## The effective hole mass of crystals of space group I-42m: selecting a candidate with a desired value

Which of 10 crystals of space group I-42m has an effective hole mass of 0.28 mₑ, to within 0.03 mₑ? To answer this, the effective hole mass is calculated with PBEsol in SIESTA for one candidate at a time.

The minimum direct gap of each candidate is known from earlier calculations and is listed below.

```
candidate   minimum direct gap (eV)
Mg2AlAgTe4                      1.8
Li2CdGeTe4                      0.7
Al4GeSb2Se                      0.7
LaYAl2O6                        3.6
LiMg2AlSe4                      2.8
NaLaHf2O6                       4.0
LaScAl2O6                       3.1
Mg2GaCuSe4                      1.0
LuScAl2O6                       3.0
YScAl2O6                        3.0
```

In earlier results for crystals of space group I-42m, the minimum direct gap and the effective hole mass mostly rise together, those with a larger minimum direct gap having a larger effective hole mass. This serves as a guide to the choice. The search begins with Mg2AlAgTe4, whose effective hole mass is calculated to be 0.39 mₑ. This result is too high, so a crystal with a smaller minimum direct gap is taken next: Mg2GaCuSe4, with a minimum direct gap of 1.0 eV. It gives 0.46 mₑ. Against the expected tendency, Mg2GaCuSe4 lies further from the target than before. The minimum direct gap evidently does not determine the outcome on its own, and the search proceeds. To lower the result, the search moves to a smaller minimum direct gap, selecting Li2CdGeTe4 (0.7 eV). The value obtained is 0.28 mₑ. This crystal thus satisfies the criterion, and the search ends here.